Among 8 crystals of space group P-6, we seek one whose volume per atom is 18.95 Å³ within 0.30 Å³, calculating candidates one by one with PBE+D3(BJ) in VASP. The mean atomic mass is already known for every candidate and is listed in the following table.

```
candidate   mean atomic mass (u)
Si4PbC7                    33.63
Si4SnC7                    26.26
Sc2AlB3N6                  19.45
Sr6AlGaN6                  50.46
AlIn2B3N6                  31.09
Si4GeC7                    22.42
Ba3Na3BiP2                 83.54
AlGa2B3N6                  23.57
```

For crystals of space group P-6, previous results indicate that the volume per atom tends to be larger when the mean atomic mass is higher. This tendency informs which candidate is tried.

The calculation for AlIn2B3N6, the first candidate, yields 12.70 Å³. The next candidate, Sr6AlGaN6, has a higher mean atomic mass, namely 50.46 u, since the last result was too low. Its value is 18.95 Å³. This crystal therefore meets the requirement, and the search is complete.